Among 10 crystals of three elements, a crystal with a minimum direct gap of 4.478 eV is sought, with a tolerance of 0.100 eV. Each candidate is calculated in turn, using G0W0@PBEsol in VASP. The geometries used here come from an earlier relaxation with r2SCAN+D3(BJ).

The mean atomic mass of each candidate is already known and listed below.

\begin{tabular}{lrr}
\hline
candidate & structure & mean atomic mass (u) \\
\hline
H3SeC4 & P2\_1/c & 16.3 \\
Ga2TeSe & P6\_3mc & 86.5 \\
H3C4O & P2\_1/c & 8.4 \\
ZrHf4S10 & C2/m & 75.1 \\
BiSBr & Pnma & 107.0 \\
Ga2SeS & R3m & 62.6 \\
In4Se3S & P3m1 & 91.0 \\
H3C4S & P2\_1/c & 10.4 \\
In2SeS & P-6m2 & 85.2 \\
W2SeS3 & Cm & 90.5 \\
\hline
\end{tabular}

Earlier results for crystals of three elements point to a relation between mean atomic mass and minimum direct gap. A higher mean atomic mass mostly comes with a smaller minimum direct gap. The search is guided by this relation. Ga2SeS is calculated first. The result is 2.239 eV. A result that is too low calls for a lower mean atomic mass. The candidate H3C4O has 8.4 u. It yields 5.008 eV. A straight line through the last two results puts the target at a mean atomic mass of about 18.8 u. Of the crystals left, H3SeC4 comes nearest (16.3 u) and gives 4.082 eV. A straight line through the last two points indicates a mean atomic mass of about 12.9 u, and H3C4S, whose mean atomic mass of 10.4 u is the nearest among the rest, returns 4.454 eV. This value is within the tolerance. The search thus ends after four runs with this crystal.